**What biaxial strain in the (001) plane gives Mg2C3 (Pnnm) the in-plane stress we are after**

To find the biaxial strain in the (001) plane at which Mg2C3 (Pnnm) has an in-plane stress of 4.0 GPa (within 0.4 GPa), I did a series of PBEsol runs with VASP 6.6.1. I should mention that I'm limited to -2, -1, +1 and +2 %, and runs at any other setting aren't possible.

A first calculation at +1 % came out at 2.0 GPa.

So far the value had come out too low. As more stretching needs more tensile stress, the sensible next step was +2 %, and that run gave 4.0 GPa. That falls within the tolerance, so no further runs were needed.